The question was which of 11 crystals of three elements had a density of 3.248 g/cm³, within 0.200 g/cm³. The density was calculated for one candidate at a time with PBE in the unnamed plane-wave code.

Each candidate's mean atomic mass was available in advance and is shown in the table below.

```
candidate  structure  mean atomic mass (u)
GaWTe3        P4/mmm                127.27
Be3GeF2         R-3m                 22.94
Ga3BAs4        P-43m                 64.96
HfAu3Sb        Pm-3m                178.23
HfAg2Sn2      I4/mmm                126.33
BaPdMo2         R-3m                108.91
Na2Al2O       P4/mmm                 23.19
ZnGeO2        P4/mmm                 42.50
Sc5AlN6        P-3m1                 27.98
LiTaH4        P4/mmm                 31.99
B2SbN         P6/mmm                 39.35
```

In selecting candidates, I relied on the trend found earlier for crystals of three elements: those with a higher mean atomic mass mostly showed a higher density. Starting with Ga3BAs4, the density was found to be 5.154 g/cm³. Since the result was too high, the next candidate was chosen with a lower mean atomic mass. This was Sc5AlN6 (27.98 u), which gave 4.232 g/cm³. This was too high, so a crystal with a lower mean atomic mass was tried next: Be3GeF2, with a mean atomic mass of 22.94 u. It gave 3.325 g/cm³. It was thus the crystal the search had aimed at, and no further candidates were examined.